**The band gap of BaF2 (fluorite) as a function of strain along [110] under uniaxial stress**

The target is a band gap of 8.897 eV for BaF2 (fluorite), within 0.005 eV. We calculate with HSE06@PBE in GPAW to locate the strain along [110] under uniaxial stress that gives it. Before these calculations, we relax the crystal structures with PBEsol. Runs are available at -1.5, 0, +1.5 and +3 % and at no other setting.

We start at 0 % and obtain 8.887 eV. The result is too low. One point does not fix the direction, so we test −1.5 %, which yields 8.900 eV. The value is close enough to the target, so the search concludes after two runs. From an interpolation between the runs, we estimate that −1.15 % gives exactly 8.897 eV.